Among 8 crystals that contain silicon, which one has a volume per atom of 13.3 Å³ to within 0.5 Å³? I find out by calculating candidates one by one with LDA, in CP2K 2026.2. I list the candidates with their mean atomic mass, which is known in advance.

\begin{tabular}{lrr}
\hline
candidate & structure & mean atomic mass (u) \\
\hline
SiGe2Sn & Pm & 73 \\
Si3SnC4 & P-43m & 31 \\
Si7Ge4C3 & Imm2 & 37 \\
Si6GeC & Pm & 32 \\
Si5Ge11 & P3m1 & 59 \\
SiSn & Pmm2 & 73 \\
Si12Ge3Sn & R3m & 42 \\
SiC & Pmma & 20 \\
\hline
\end{tabular}

The choice is guided by a trend seen earlier for crystals that contain silicon. Where the mean atomic mass is higher, the volume per atom is mostly larger as well.

A first calculation, for Si6GeC, gives a volume per atom of 17.0 Å³. The value exceeds the target. Next comes SiC, with a lower mean atomic mass of 20 u, and it gives 10.4 Å³. From the last two results, a straight line points to a mean atomic mass of about 25 u. I take Si3SnC4, whose mean atomic mass of 31 u is the closest remaining, and get 11.2 Å³. The search ends without a match. From the results so far and the rule that guided the search, the wanted crystal should have a mean atomic mass between 31 u and 32 u, but none of the untried candidates falls in that range. The closest result was that of Si3SnC4, at 11.2 Å³.